Target lattice parameter a of Al2AsP (P-4m2): determination of the required share of Al replaced by Ga

The share of Al replaced by Ga at which the lattice parameter a of Al2AsP (P-4m2) reaches 3.9094 Å within 0.0008 Å is sought. It is determined by PET-MAD-S 1.6+D3(BJ) calculations with UPET 0.3.1. Results can be obtained at 0, 25, 50, 75 and 100 % and at no intermediate or additional settings.

Starting at 0 %, the result is 3.9249 Å. With the end of the range already tried and found too high, the remaining settings all lay on one side. Of these, 25 % was chosen next. It gave 3.9211 Å. The last step went the right way but not far enough, so 75 % is tried next. It gives 3.9139 Å. Since the target has not yet been reached in this direction, 100 % is taken next, with the result 3.9089 Å. This result lies within the tolerance of the target value, so no further runs were made. Interpolation between the runs places exactly 3.9094 Å at about 97.5 %.